## Screening crystals that contain sulfur by their mean nearest-neighbour distance

We have 13 crystals that contain sulfur. We want one with a mean nearest-neighbour distance of 2.418 Å, give or take 0.010 Å. Each candidate is calculated separately with SG4 in VASP.

The mean atomic mass does not need to be calculated. The table below gives it for every candidate.

```
candidate             mean atomic mass (u)
In3CuSb2S2 (P-4m2)                    89.5
AlAuSeS (I2_12_12_1)                  83.7
Ga2TeS2 (I4_1md)                      66.2
CdHgSeS (Pmm2)                       106.0
Ga2TeSeS (Cc)                         75.6
In2SeS (P4/nmm)                       85.2
Cu2SnS3 (Imm2)                        57.0
Hg2SeS (P-4m2)                       128.1
Ga3CuP2S2 (P-4m2)                     49.8
MgCdSeS (Pmm2)                        61.9
AlCuSeS (I2_12_12_1)                  50.4
HgS (zinc blende)                    116.3
Cu2SiS3 (Cmc2_1)                      41.9
```

Earlier work on crystals that contain sulfur gives us a hint. If the mean atomic mass is higher, the mean nearest-neighbour distance is mostly larger as well. We follow this hint when choosing.

Let us begin with In2SeS. Its mean nearest-neighbour distance is 2.768 Å. The result is above what we want. We turn to Cu2SiS3, which has a lower mean atomic mass of 41.9 u. Its calculation gives 2.163 Å. A straight line through the last two results puts the target at a mean atomic mass of about 60.2 u. Of the remaining candidates, MgCdSeS comes nearest (61.9 u), and it gives 2.501 Å. A linear estimate from the last two results places the target near a mean atomic mass of 57.0 u. The closest remaining candidate is Cu2SnS3, at 57.0 u, giving 2.293 Å. This search ends without finding the wanted crystal. The results so far narrow the mean atomic mass down to a range. The search rule narrows it in the same way. That range runs from 57.0 u to 61.9 u. No untried candidate has a mean atomic mass inside it. The closest we came was MgCdSeS, at 2.501 Å.